The question here is which of 12 films with (110) faces that contain chlorine has an ionisation energy of 6.58 eV, within 0.05 eV. We calculate the ionisation energy one candidate at a time, with PBE in VASP 6.6.1.

From earlier calculations, the mean nearest-neighbour distance of every candidate is already known:

| candidate | crystal structure | film | mean nearest-neighbour distance (Å) |
|---|---|---|---|
| K2BrCl(110) | P4/mmm | 9.8 Å | 3.2210 |
| Rb2BrCl(110) | P4/mmm | 8.7 Å | 3.4659 |
| SrCa2Cl2F4(110) | – | 10 Å, Cl at the surface | 2.4876 |
| Cs2LiCl3(110) | Cmcm | 8.4 Å | 2.6754 |
| BaSrCl2F2(110) | Imma | 8.6 Å | 2.6583 |
| KNaCl2(110) | – | 8 Å, K at the surface | 2.8460 |
| Cs2KScCl6(110) | Fm-3m | 7.8 Å | 2.7585 |
| Cs2PtBr4Cl2(110) | – | 8 Å, Cl at the surface | 2.7087 |
| K2NaCl3(110) | I4/mmm | 6.2 Å | 2.9016 |
| NaCl(110) | rock salt | 4.0 Å | 2.6526 |
| KCl(110) | CsCl type | 10.9 Å | 3.2799 |
| AgCl(110) | rock salt | 11.9 Å | 2.7008 |

The search draws on a trend seen in earlier results for films with (110) faces that contain chlorine: a larger mean nearest-neighbour distance mostly comes with a lower ionisation energy.

For BaSrCl2F2(110), the first candidate, we get 6.47 eV. Below target. Going to a smaller mean nearest-neighbour distance, we calculate NaCl(110) (2.6526 Å) and get 6.55 eV. That matches 6.58 eV within the tolerance, so this crystal is the one, found after two runs.